Which pressure gives La2ScAlO6 (P4/mmm) the volume per atom I want

At which pressure does the volume per atom of La2ScAlO6 (P4/mmm) reach 11.92 Å³, within 0.01 Å³? I answered this with PBEsol calculations in Quantum ESPRESSO 7.5. Runs are possible at 0, 1.5, 3 and 4.5 GPa and at no other settings.

First run: 1.5 GPa, result 11.82 Å³. The result so far is too low. Since pressure lowers the volume per atom, I moved to 0 GPa, which gives 11.92 Å³. That is close enough to 11.92 Å³, so I ended the search here.